Search over thickness of a film with (010) faces for the target work function of TaNb2N3 (Cm)

At what thickness of a film with (010) faces does the work function of TaNb2N3 (Cm) reach 4.196 eV, within 0.010 eV? Calculations with PBE in CP2K were used to find out. The geometries used here come from an earlier relaxation with PBEsol, not with the method that produced the tabulated values. Bear in mind that we can only look at 4.4, 5.9, 7.3 and 8.8 Å, since those are the settings for which runs can be done here.

Starting from 8.8 Å, the first result is 4.240 eV. The first run sat at one end of the available settings and its value came out too high. That leaves only the settings on one side, so the next run uses 7.3 Å, which gives 4.239 eV. The direction was right, but the step fell short. The next run, at 5.9 Å, gives 4.193 eV. With 4.193 eV at 5.9 Å, the target of 4.196 eV is met. In total the search used three runs.